Among 8 crystals of space group P2/m that contain oxygen, which one has an effective electron mass of 0.168 mₑ (within 0.030 mₑ)? We compute candidates singly with PBE in SIESTA 5.4.2. We start from the band gap of the candidates, which earlier calculations provide and the following table shows.

| candidate | band gap (eV) |
|---|---|
| Sr4ZrHfO8 | 3.5 |
| La4SeSO4 | 2.7 |
| Ba4SnPbO8 | 1.2 |
| MgZn4CdO6 | 0.7 |
| Cd4SiSnO8 | 0.5 |
| Mg3ZnCdO5 | 2.0 |
| Mg8ZnCdO10 | 2.7 |
| NaLiIr2O4 | 1.3 |

Among crystals of space group P2/m that contain oxygen, a larger band gap mostly goes with a larger effective electron mass, according to earlier results. This guides our choice of candidates.

Sr4ZrHfO8 comes first. Its effective electron mass is 0.628 mₑ.

Since the value is too high, we choose Mg3ZnCdO5, with a smaller band gap of 2.0 eV, and obtain 0.251 mₑ.

The result exceeds the target. Next comes NaLiIr2O4, whose band gap is smaller at 1.3 eV, and it yields 1.213 mₑ.

The result for NaLiIr2O4 moves away from the target, against the rule of thumb, so the band gap is not all that counts. The search continues. We need a smaller band gap and take Cd4SiSnO8, with 0.5 eV. It returns 0.146 mₑ.

That matches the target 0.168 mₑ within the tolerance, and the search stops at this crystal after four runs.